A target transverse speed of sound among crystals of three elements

Calculations with BEEF-vdW in VASP are made, candidate by candidate, to find which of 14 crystals of three elements reaches a transverse speed of sound of 2.9 km/s within 0.2 km/s. The table below lists the known mean atomic mass of each candidate.

```
candidate                 mean atomic mass (u)
InAgS2 (I-42d)                           71.70
YGaO3 (cubic perovskite)                 41.33
Zn3GaN4 (P-43m)                          40.24
HfSiS4 (I4_1/amd)                        55.80
InFeCo2 (Heusler)                        72.13
CuInS2 (P-4m2)                           60.62
Pb2SeS3 (Fmm2)                           98.26
TaCuRu2 (Heusler)                       111.66
NaBeBi (P6_3/mmc)                        80.33
Zr2AlB6 (R-3m)                           30.48
AlAgTe2 (I-42d)                          97.51
Sr2PbO4 (I4/mmm)                         63.78
Ti4C3N (Pm-3m)                           30.19
Fe2CoPb (F-43m)                          94.46
```

Earlier results for crystals of three elements show that those with a higher mean atomic mass mostly have a lower transverse speed of sound. For crystals of three elements, this is used to guide the choice.

The first candidate is AlAgTe2, with a calculated transverse speed of sound of 1.7 km/s. With the result too low, NaBeBi is calculated next, as its mean atomic mass of 80.33 u is lower. The value obtained is 1.9 km/s. A lower mean atomic mass is sought because the last value is too low. The candidate Sr2PbO4 (63.78 u) is taken and gives 2.8 km/s. This result is close enough to 2.9 km/s, and the crystal is taken as the one sought. In total, three runs were made.